# A target defect formation energy among point defects in crystals that contain zirconium

Goal: a defect formation energy of 11.2 eV (tolerance 0.6 eV) among 15 point defects in crystals that contain zirconium. Method: PBEsol in Quantum ESPRESSO, one candidate per run. From earlier calculations I already have the maximum shift of a host atom for every candidate, as shown in the following table.

<table>
<tr><th>candidate</th><th>crystal structure</th><th>defect</th><th>max. shift of a host atom (Å)</th></tr>
<tr><td>ZrHf3N4</td><td>Pm-3m</td><td>N vacancy (next to 4 Hf and 2 Zr), cell of 31 atoms</td><td>0.04</td></tr>
<tr><td>ZrHf2TiO8</td><td>I-42m</td><td>O vacancy (4-fold site), cell of 23 atoms</td><td>0.23</td></tr>
<tr><td>ZrHfO4</td><td>P-4m2</td><td>Zr vacancy, cell of 23 atoms</td><td>0.29</td></tr>
<tr><td>ZrHf3O8</td><td>P-4m2</td><td>Hf vacancy (site 2 of 2), cell of 47 atoms</td><td>0.18</td></tr>
<tr><td>Zr3HfO8</td><td>P-4m2</td><td>Hf vacancy, cell of 47 atoms</td><td>0.19</td></tr>
<tr><td>Zr2CN</td><td>R-3m</td><td>N vacancy, cell of 27 atoms</td><td>0.07</td></tr>
<tr><td>ZrC</td><td>rock salt</td><td>Zr interstitial, cell of 33 atoms</td><td>0.44</td></tr>
<tr><td>ZrSiTe</td><td>P4/nmm</td><td>B interstitial, cell of 25 atoms</td><td>0.16</td></tr>
<tr><td>Zr3Hf2CN4</td><td>R3m</td><td>Zr vacancy (site 1 of 3), cell of 29 atoms</td><td>0.11</td></tr>
<tr><td>BaZr2PbO6</td><td>I4mm</td><td>Zr vacancy, cell of 29 atoms</td><td>0.24</td></tr>
<tr><td>BaZrO3</td><td>cubic perovskite</td><td>H interstitial, cell of 36 atoms</td><td>0.30</td></tr>
<tr><td>Zr2HfCN2</td><td>P-3m1</td><td>N-on-C antisite, cell of 24 atoms</td><td>0.02</td></tr>
<tr><td>ZrNbCN</td><td>R3m</td><td>C vacancy, cell of 27 atoms</td><td>0.13</td></tr>
<tr><td>Zr2Hf3N5</td><td>Immm</td><td>N vacancy (site 3 of 3), cell of 29 atoms</td><td>0.07</td></tr>
<tr><td>Zr3CN</td><td>R32</td><td>C vacancy, cell of 29 atoms</td><td>0.09</td></tr>
</table>

I guide the choice by a trend seen in earlier results for point defects in crystals that contain zirconium: those with a larger maximum shift of a host atom mostly have a higher defect formation energy.

I began with the H interstitial in BaZrO3, whose defect formation energy I calculated as 2.0 eV. To bring the value up, I picked the Zr interstitial in ZrC, with a larger maximum shift of a host atom (0.44 Å), and got 11.1 eV. This is the crystal the search was meant to find, and no further candidates need checking.